# Finding a target density among crystals of two elements

The goal is a density of 14.97 g/cm³, with a tolerance of 0.30 g/cm³. We go through 16 crystals of two elements one at a time and calculate the density with r2SCAN in the unnamed code. We already know the mean atomic mass of each candidate. The values follow.

```
candidate     structure  mean atomic mass (u)
ErAl2       cubic Laves                 73.74
Al7In              R-3m                 37.96
LaIn3        Cu3Au type                120.84
Mg3Sb2            Pn-3m                 63.29
WP2              Cmc2_1                 81.93
CuP2             P2_1/c                 41.83
SiC                C2/c                 20.05
Y3Ga8              Immm                 74.95
ZnPd             P4/mmm                 85.90
AlNi3        Cu3Au type                 50.77
CuW                Pmma                123.69
SrO2               Cmcm                 39.87
ZrGe2              Cmcm                 78.83
Ti2Ni             P-3m1                 51.48
Ca2Ge      antifluorite                 50.93
CoGe2            I4/mcm                 68.06
```

For crystals of two elements, earlier results indicate that the mean atomic mass and the density mostly rise together. The search therefore picks candidates by their mean atomic mass.

The search begins with Al7In. Its density comes out at 3.64 g/cm³. To bring the result up toward the target, we choose a higher mean atomic mass: CuW with 123.69 u, giving 14.92 g/cm³. This meets the target of 14.97 g/cm³, and the search stops after two runs.